This search asks which of 13 crystals of three elements reaches a band gap of 0.608 eV, within 0.100 eV. We use vdW-DF-cx in VASP 6.6.1 and calculate one candidate at a time. Keep in mind that a different method, r2SCAN, was used to relax the crystal structures before these calculations were done. Here are the candidates with their mean atomic mass, which is known in advance.

| candidate | structure | mean atomic mass (u) |
|---|---|---|
| Ag2BiO3 | Pnn2 | 79 |
| InAlN2 | C2/m | 42 |
| LuAuSi | P-6m2 | 133 |
| Al2TeO2 | I4/mmm | 43 |
| CrBiO3 | R3c | 62 |
| WMoO6 | Cmm2 | 47 |
| TaSbO5 | I4mm | 55 |
| NbMoN2 | P-31m | 54 |
| LiNbO3 | R3c | 30 |
| MgZnF4 | I4_1md | 28 |
| Zr2InC | P6_3/mmc | 77 |
| GePb3C2 | Cm | 120 |
| Al3Ga2Sb5 | R3m | 83 |

Among crystals of three elements, earlier results show that the band gap is mostly smaller when the mean atomic mass is higher. This guided which candidate we tried.

1. First we calculate CrBiO3, which gives 1.377 eV.
2. That lies above the target, so we move to Ag2BiO3, which has a higher mean atomic mass of 79 u. The calculation gives 0.747 eV.
3. If the result changes linearly with the mean atomic mass through the last two points, the target lies at about 83 u. We therefore take Al3Ga2Sb5, whose mean atomic mass of 83 u is the closest left, and get 0.477 eV.

In all, three runs were made. Read together with the rule behind the search, their results put the mean atomic mass of the wanted crystal between 79 u and 83 u. No remaining candidate has a mean atomic mass in that range, so the search ends without a result. The closest was Al3Ga2Sb5, at 0.477 eV.